At which pressure does ZrO2 (fluorite) attain a lattice parameter a of 5.0291 Å, to within 0.0030 Å? This was determined from PBEsol calculations performed with ABINIT 10.8.3. Calculations are available only at the following settings: 0, 2.5, 5, 7.5 and 10 GPa.

At 0 GPa, the calculation gives 5.0620 Å. Because pressure usually shortens the lattice parameters, a value that is too high indicates on which side the target lies. The next run was therefore made at 2.5 GPa and yielded 5.0458 Å.

From a linear estimate based on the last two runs, the target should be reached near 5.1 GPa. The run at 5 GPa, the nearest available setting, gives 5.0303 Å. The result is within the tolerance, so no further runs were required.